**Biaxial strain in the (010) plane and the band gap of Sb2Se3 (Pnma)**

evGW0@r2SCAN calculations in VASP 6.6.1 locate the biaxial strain in the (010) plane that gives Sb2Se3 (Pnma) a band gap of 1.35 eV, within 0.01 eV. The crystal structures come from an earlier relaxation with HSE06+D3. The setup permits calculations at -3, -2, -1 and 0 % and at no other settings.

We start at 0 % and obtain 1.41 eV. The search opens at the extreme end of the range, and the result there is too high. That leaves settings on one side only. We run -2 % next and obtain 1.30 eV.

A straight line through the last two runs reaches the target at about -1.1 %. The nearest available setting is -1 %, which gives 1.35 eV. That result meets the tolerance, and the search ends after three runs.